# Search for a target shear modulus among crystals of four elements

Which of 13 crystals of four elements has a shear modulus of 86.0 GPa, within 3.0 GPa? The shear modulus is calculated for one candidate at a time with SevenNet-l3i5+D3(BJ) in SevenNet. The mean nearest-neighbour distance of each candidate, known from earlier calculations, is listed below.

\begin{tabular}{lr}
\hline
candidate & mean nearest-neighbour distance (Å) \\
\hline
Al2GaIn3Sb6 (Cm) & 2.7016 \\
BaCaSn2O6 (P4/mmm) & 2.2063 \\
GdYSc2O6 (Pmn2\_1) & 2.1242 \\
Cd4SiSnO8 (P2/m) & 2.0495 \\
SnSb2Te2Se2 (R3m) & 2.9243 \\
Ba2SrNb2O8 (R-3m) & 2.0268 \\
LuScAl2O6 (P-3m1) & 1.9195 \\
Mg2TiGeO6 (R3) & 1.9074 \\
Zn2GePbP4 (I-4) & 2.3781 \\
Sr2ScBiO6 (P4/mmm) & 2.2132 \\
InBiTeSe2 (R3m) & 2.8873 \\
Sr2ZrTiO6 (Amm2) & 2.0761 \\
LaY2AlO6 (R3) & 2.0400 \\
\hline
\end{tabular}

For crystals of four elements, earlier results indicate that the shear modulus mostly falls as the mean nearest-neighbour distance rises: a larger mean nearest-neighbour distance usually means a lower shear modulus. This informs the selection.

Starting with Sr2ScBiO6, the result is 67.6 GPa. Since the value is too low, Ba2SrNb2O8 follows, with its smaller mean nearest-neighbour distance of 2.0268 Å. The result is 14.2 GPa. With Ba2SrNb2O8 the result moved away from the target, so mean nearest-neighbour distance is an imperfect guide. To raise the result, Mg2TiGeO6, with a smaller mean nearest-neighbour distance of 1.9074 Å, is calculated next: 84.0 GPa. The target is reached with Mg2TiGeO6, at 84.0 GPa, after three runs.